## AlN (zinc blende): strain along [111] under uniaxial stress needed for a given minimum direct gap

At which strain along [111] under uniaxial stress does the minimum direct gap of AlN (zinc blende) reach 3.912 eV, within 0.010 eV? PBEsol calculations in Elk answer this. The entries for this crystal cover 0, +0.8, +1.6 and +2.4 % and no other settings.

At +0.8 %, the starting point, the result is 3.993 eV.

The value is above the target. With one point the direction is unknown, so the next run is at 0 %, giving 4.071 eV.

A linear estimate through the last two points gives about +1.63 %, so the next run is at +1.6 %. It yields 3.910 eV.

This is within the tolerance of the target, and the search ends after three runs.